Which of 15 crystals of space group P-62m has a density of 6.383 g/cm³, within 0.300 g/cm³? We calculate the density with SevenNet-0 in SevenNet, one candidate at a time. The mean atomic mass is already known for each candidate. The table lists it.

| candidate | mean atomic mass (u) |
|---|---|
| Ca3Ag3As2P | 69.4 |
| ZnNiAg | 77.3 |
| ZrHfRe2Si2 | 116.4 |
| MgGaAu | 97.0 |
| Zr6TiTe2 | 94.5 |
| Ru6Si2B | 74.8 |
| V10Si3Sn3 | 59.4 |
| NdCdPd | 121.0 |
| CeCdPd | 119.6 |
| Ca2PH3O6 | 17.5 |
| Zr6Ga2Ag | 88.3 |
| LaZnNi | 87.7 |
| TiCoGe | 59.8 |
| HfO | 97.2 |
| HfMnGe | 102.0 |

Earlier results for crystals of space group P-62m show that a higher mean atomic mass mostly goes with a higher density. This guides the choice.

We calculate ZrHfRe2Si2 first. It gives 11.986 g/cm³. This is too high. So the next crystal should have a lower mean atomic mass. We take V10Si3Sn3, with mean atomic mass 59.4 u. It gives 6.491 g/cm³. So this is the crystal we were looking for.